**A search among crystals that contain magnesium for a prescribed minimum direct gap**

The task is to identify which of 10 crystals that contain magnesium has a minimum direct gap of 1.9 eV, within 0.1 eV. The minimum direct gap is calculated with RPBE in VASP 6.6.1, one candidate at a time.

Values of the volume per atom from earlier calculations are listed below for all candidates.

| candidate | volume per atom (Å³) |
|---|---|
| BaMg2Sb2 (P-3m1) | 34.16 |
| MgO (wurtzite) | 12.50 |
| MgSiSbN (P3m1) | 20.69 |
| Mg4TeSe3 (R3m) | 29.57 |
| MgSiN2 (P3m1) | 11.31 |
| MgGeN2 (P2_1/c) | 13.16 |
| Mg2CdO3 (P3m1) | 14.15 |
| MgO2 (Pa-3) | 10.08 |
| Mg2Si (antifluorite) | 21.96 |
| MgO2 (R-3m) | 10.66 |

Among crystals that contain magnesium, a larger volume per atom has in earlier results mostly gone with a smaller minimum direct gap, and the selection is guided accordingly.

Starting with BaMg2Sb2, one obtains a minimum direct gap of 1.4 eV. As the result falls short of the target, the next candidate should have a smaller volume per atom. Mg2Si, at 21.96 Å³, is chosen and yields 1.8 eV. This crystal therefore meets the target of 1.9 eV, and the search concludes after two runs.